Finding the share of Tl replaced by Cs that gives Tl2SnCl6 (Fm-3m) its target density

At which share of Tl replaced by Cs does the density of Tl2SnCl6 (Fm-3m) hit 4.869 g/cm³, within 0.070 g/cm³? We find out by running r2SCAN calculations in the unnamed plane-wave code. We can run the calculations at 0, 25, 50, 75 and 100 % and at no other settings.

The first run, at 75 %, gives 3.777 g/cm³.

That is too low, and one run does not show which way to move, so the second run goes at 25 %. It gives 4.495 g/cm³.

We are heading the right way, just not far enough yet. At 0 % the result is 4.884 g/cm³.

That result is within the tolerance, which wraps up the search after three runs.

Interpolated between runs, the setting for exactly 4.869 g/cm³ comes to about 1.0 %.